### Candidates from crystals of three elements with a target minimum direct gap

One candidate at a time, the minimum direct gap of 10 crystals of three elements is calculated with HSE06@PBE in GPAW until one comes to 2.7 eV, within 0.1 eV. The crystal structures had been relaxed beforehand with rev-vdW-DF2.

For all candidates, the mean atomic mass is known beforehand:

```
candidate         mean atomic mass (u)
Zn2SnTe3 (P3m1)                    105
WMoSe4 (P-3m1)                      99
ZnPb3O4 (Cm)                        94
Sn3SO6 (P2_1/m)                     48
GeSnS2 (Cmc2_1)                     64
GaAlN2 (Pmma)                       31
Al3Ga5N8 (Pmm2)                     34
Y2Ge2Te5 (P-3m1)                   107
Sn3Se2S4 (P3m1)                     71
Mg3GeO4 (Cm)                        26
```

Trend from earlier results, limited to crystals of three elements: higher mean atomic mass, mostly smaller minimum direct gap. Candidates are picked accordingly.

The search starts with Sn3Se2S4, which gives 1.8 eV. This is too low, so the next candidate has a lower mean atomic mass: Al3Ga5N8, with 34 u. It gives 2.7 eV. The target value 2.7 eV is met by this crystal, and the search stops.